Out of 13 crystals that contain tin, we wanted the one whose volume per atom is 24.284 Å³, give or take 0.700 Å³. Each candidate was calculated in turn with revPBE, using VASP 6.6.1.

What we did know from the start is the mean atomic mass of each crystal:

| candidate | mean atomic mass (u) |
|---|---|
| Si2Ge3Sn (C222) | 65 |
| Ge2Sn3C (P3m1) | 86 |
| Cu2HgSnS4 (I-4) | 72 |
| SnPbBiSb (R3m) | 164 |
| Zn5SnS6 (P3m1) | 53 |
| SnPb2SeS2 (P3m1) | 113 |
| Sr2SnBiP2 (P4mm) | 94 |
| Zr2SnC (P6_3/mmc) | 78 |
| Cu2ZnSnS4 (I-4) | 55 |
| Ni3Sn (Fm-3m) | 74 |
| VGeSnC (Pmm2) | 64 |
| Si3SnC4 (Amm2) | 31 |
| SiGeSn2O8 (P1) | 39 |

For crystals that contain tin, earlier results suggest a trend: the mean atomic mass and the volume per atom tend to rise together, so those with a higher mean atomic mass mostly have a larger volume per atom. This guides which one to pick.

Starting with Cu2HgSnS4, the calculated volume per atom is 22.663 Å³. Since the value falls short, the next candidate is Zr2SnC, whose mean atomic mass of 78 u is higher. The result is 18.414 Å³. This time the rule of thumb failed: Zr2SnC ended up further from the target. Clearly there is more to it than the mean atomic mass, but the search continues. Since the value falls short, the next candidate is SnPb2SeS2, whose mean atomic mass of 113 u is higher. The result is 28.021 Å³. A linear estimate from the last two runs gives a mean atomic mass of roughly 99 u. The nearest crystal still available is Sr2SnBiP2 (94 u), with a result of 30.861 Å³. Against expectation, the result for Sr2SnBiP2 is further from the target. The mean atomic mass is evidently not the whole story, so the search continues. Since the result lies above the target, the next candidate should have a lower mean atomic mass. This is Ge2Sn3C, with 86 u, and its calculation gives 24.607 Å³. This is close enough to the target of 24.284 Å³, so the search ends here, after five runs.